Search among sheets that contain iodine for a target ionisation energy

For 9 sheets that contain iodine, the question is which one has an ionisation energy of 5.567 eV within 0.070 eV. Runs use HSE06@PBE with GPAW, one crystal at a time. The geometries were relaxed with PBE prior to these calculations.

Known band gap of the candidates, from earlier calculations:

```
candidate  band gap (eV)
CdI2               3.351
IO3                3.408
PbI2               3.197
LaBiI6             4.304
InAgI2             2.756
YBiI6              3.862
SnPbI4             2.761
InI                2.723
LuBiI6             3.838
```

Within sheets that contain iodine, earlier data link a larger band gap with a higher ionisation energy in most cases. This guides the choice, and the rule is not applied beyond sheets that contain iodine.

1. The first candidate is PbI2, with an ionisation energy of 6.940 eV.
2. Above target, so a smaller band gap is needed. InAgI2, at 2.756 eV, gives 5.944 eV.
3. A straight line through the last two results puts the target at a band gap of about 2.589 eV. InI comes nearest among those left (2.723 eV) and gives 5.283 eV.

Search ended without a match. The results so far and the search rule place the wanted crystal at a band gap between 2.723 eV and 2.756 eV, but none of the untried candidates falls in that range. The closest result was that of InI, at 5.283 eV.